Question: which of 9 crystals of space group P3m1 has an elastic constant C44 of 122 GPa, within 3 GPa? The elastic constant C44 is calculated with PBEsol in VASP 6.6.1, one candidate at a time. The table lists the mean nearest-neighbour distance of each candidate. The values come from earlier calculations.

<table>
<tr><th>candidate</th><th>mean nearest-neighbour distance (Å)</th></tr>
<tr><td>Ga4SbAs3</td><td>2.48</td></tr>
<tr><td>Al2InP3</td><td>2.39</td></tr>
<tr><td>SrGaSnH</td><td>2.17</td></tr>
<tr><td>Al2InSb3</td><td>2.69</td></tr>
<tr><td>TaWN</td><td>2.13</td></tr>
<tr><td>TaVN</td><td>2.05</td></tr>
<tr><td>Ga3SbP2</td><td>2.40</td></tr>
<tr><td>TiAl3Cu</td><td>2.57</td></tr>
<tr><td>Al2InAs3</td><td>2.48</td></tr>
</table>

Earlier data on crystals of space group P3m1 help here. Those with a larger mean nearest-neighbour distance tend to have a lower elastic constant C44. So the mean nearest-neighbour distance points to the next candidate.

The first candidate is Al2InSb3. Its elastic constant C44 comes out at 23 GPa. The last result is too low. So a crystal with a smaller mean nearest-neighbour distance is next: TaWN, with 2.13 Å. It gives 121 GPa. The result is within the tolerance. The search ends with this crystal.